**Choice of biaxial strain in the (001) plane for a target density in FeNiB2 (I-4m2)**

We look for the biaxial strain in the (001) plane at which FeNiB2 (I-4m2) has a density of 7.224 g/cm³, within 0.010 g/cm³. The runs use PBE in the unnamed plane-wave code. Only the following settings are available for calculation: -3.6, -2.4, -1.2 and 0 %.

The search begins at 0 %, where the value is 7.045 g/cm³.

With the value too low, the next setting is chosen on the side indicated by physics: stretching a crystal usually lowers its density. This gives -2.4 %, with the result 7.227 g/cm³.

The tolerance is met, so no further run is needed.

Interpolation between the runs gives about -2.36 % for exactly 7.224 g/cm³.